# HfO2 (I4_1/amd): the thickness of a film with (001) faces that gives a chosen electron affinity

At which thickness of a film with (001) faces does the electron affinity of HfO2 (I4_1/amd) reach 2.10 eV, within 0.02 eV? Calculations with r2SCAN in VASP answer this. The geometries come from an earlier relaxation with PBE. Calculations can be done at 5.3, 7.9, 10.6 and 13.2 Å and at no other setting.

Starting at 13.2 Å, the result is 2.15 eV. A value that is too high at the outermost setting leaves a single direction open. The search therefore continues with 10.6 Å and obtains 2.10 eV. With 2.10 eV at 10.6 Å, the target of 2.10 eV is met after two runs.